Calculations with PBE in Quantum ESPRESSO 7.5 are used to determine the pressure at which TaSiSnC (Pmm2) has a change in volume per atom of -1.97 %, to within 0.30 %. It should be kept in mind that the calculations were restricted to 2.5, 5, 7.5 and 10 GPa.

The first run, at 7.5 GPa, gives -5.52 %. That falls short of the target. To learn which way the value moves, a second run is made at 5 GPa, yielding -3.88 %.

From a linear estimate based on the last two runs, the target should lie near 2.1 GPa. A run at the nearest available setting, 2.5 GPa, gives -2.01 %. This meets the target of -1.97 % within the tolerance, which concludes the search after three runs.